# Finding the pressure that gives Si7Ge3 (R3m) a chosen lattice parameter c

The aim here is a lattice parameter c of 46.6876 Å for Si7Ge3 (R3m), to within 0.0500 Å, by adjusting the pressure. Each trial is a calculation with Tersoff in LAMMPS. The calculations can only be carried out at a fixed set of settings, namely 0, 1.5, 3 and 6 GPa.

The first run, at 0 GPa, gives 47.5862 Å. The value so far is too high. Since pressure usually shortens the lattice parameters, the next setting to try is 1.5 GPa, on the side this points to. It gives 47.3282 Å.

A straight line through the last two runs reaches the target at about 5.2 GPa. The nearest available setting is 6 GPa, which gives 46.6539 Å. The value now falls within the accepted range around the target, so the search is complete after three runs.